**Which value of the strain along [111] under uniaxial stress brings Mg2Si (antifluorite) to the wanted transverse strain**

The question was what strain along [111] under uniaxial stress brings the transverse strain of Mg2Si (antifluorite) to 0.16 %, give or take 0.03 %. I searched for the answer with WC in GPAW 26.7.0. The settings available to me are -1.6, -0.8, +0.8 and +1.6 %, and nothing in between.

At +0.8 %, the first result was −0.14 %. The last result was too low, and since a crystal that is stretched in one direction usually shrinks across it, −1.6 % was the sensible next setting. That run gave 0.30 %. A straight line through the last two runs reaches the target at about −0.84 %. The nearest setting I could use was −0.8 %, and it gave 0.14 %. That falls within the tolerance, so I did not need further runs. It took three runs in all.